Goal: a uniaxial stress of 1.9 GPa for TiNi9Mo2 (R3m), within 0.2 GPa, by tuning the strain along [0001] under uniaxial stress. Calculations: EAM in LAMMPS 22 Jul 2025. The settings open to me are -1, -0.5, +0.5 and +1 %, and nothing else.

First setting tried: -1 %. Result: -2.5 GPa. So far the result is too low. I know that more stretching needs more tensile stress, so the next setting to try was -0.5 %. It gave -1.3 GPa. By a straight line through the last two results, the target lies at about +0.83 %. I ran the nearest setting, +1 %, and got 2.4 GPa. I picked +0.5 %, between -0.5 % and +1 %, because the target lies between their results. It gives 1.2 GPa. I found no setting that works. Between the adjacent settings +0.5 % and +1 % the result passes through 1.9 GPa, but neither run is within tolerance. The nearer one is +1 % at 2.4 GPa. Drawing a straight line between the two results, I would expect the target at roughly +0.79 %.